We wanted to find the biaxial strain in the (001) plane at which the mean nearest-neighbour distance of TiPdPt2Si4 (Pm) came to 2.424 Å, within 0.001 Å, and answered this with LDA calculations in VASP. Calculations were limited to the settings -4.5, -3, -1.5 and 0 %.

A first run was made at 0 %. It gave 2.442 Å. At this stage the value was too high. It is known that stretching a crystal usually moves its atoms apart. The search therefore continued with -1.5 %, and the result was 2.436 Å. The linear estimate from the last two runs was about -4.5 %. The closest setting available was -4.5 %, and it gave 2.424 Å. The result was close enough to 2.424 Å, within the tolerance, and the search stopped here.